### Ba2SnO4 (I4/mmm): biaxial strain in the (001) plane needed for a chosen band gap

This search looks for the biaxial strain in the (001) plane that brings the band gap of Ba2SnO4 (I4/mmm) to 2.429 eV, within 0.010 eV, using PBE in VASP. The settings open to us are limited to -3.6, -2.4, -1.2 and 0 %.

At −2.4 % the result is 2.575 eV.

Too high. With one point the direction is unknown, so the next run is at 0 %, giving 2.424 eV.

Target reached within the tolerance after two runs, so no further runs are needed.

Interpolated between runs, the point of exactly 2.429 eV lies near −0.08 %.